Screening carbon-doped crystals by gap between filled and empty levels

Among 10 carbon-doped crystals, we look for one with a gap between filled and empty levels of 0.75 eV, to within 0.03 eV. Each candidate is calculated in turn, with PBEsol in Quantum ESPRESSO 7.5.

Here is the distance to the site's neighbours for each candidate, taken from earlier calculations.

```
candidate	crystal structure	defect	mean distance to neighbours (Å)
Al2AsP	P3m1	C-doped, cell of 48 atoms	2.024
AlGa2N3	P3m1	C-doped, cell of 48 atoms	1.955
Ge3N4	I-43d	C-doped, cell of 28 atoms	1.902
Si2N2O	Cmc2_1	C-doped, cell of 30 atoms	1.812
Si3N4	P6_3/m	C-doped, cell of 42 atoms	1.810
Si	diamond	C-doped, cell of 32 atoms	1.981
Sc3AlN4	Cmmm	C-doped, cell of 32 atoms	2.207
GaIn3N4	P3m1	C-doped, cell of 32 atoms	2.145
BN	–	C-doped, sheet, cell of 32 atoms	1.510
LaBN2	P-1	C-doped, cell of 24 atoms	1.512
```

The choice is guided by earlier results for carbon-doped crystals, in which those with a larger distance to the site's neighbours mostly have a smaller gap between filled and empty levels.

Our first calculation, for C-doped GaIn3N4, gives 0.00 eV. Too low, so we move to a smaller distance to the site's neighbours and try C-doped Si3N4 (1.810 Å), which gives 0.77 eV. So this is the crystal we wanted, and the search ends here.